# GaSe (R3m): finding the strain along [1-100] under uniaxial stress that gives the wanted uniaxial stress

At what strain along [1-100] under uniaxial stress does the uniaxial stress of GaSe (R3m) reach −1.08 GPa, within 0.20 GPa? We answer this with rVV10 calculations in the unnamed code. Pick from -2, -1, +1 and +2 %. Those are the only settings we can run.

We start at +2 %. The result is 1.48 GPa. With the value too high, we look to what we know: more stretching needs more tensile stress. This points to −1 %, which gives −0.78 GPa.

The last step helped but did not reach the target. We go further, to −2 %. It gives −1.58 GPa. The settings −2 % and −1 % are neighbours, and the target of −1.08 GPa lies between their results. Neither result is within the tolerance, though. The closest is −1 %, with −0.78 GPa. A straight line between the two results reaches the target at about −1.4 %.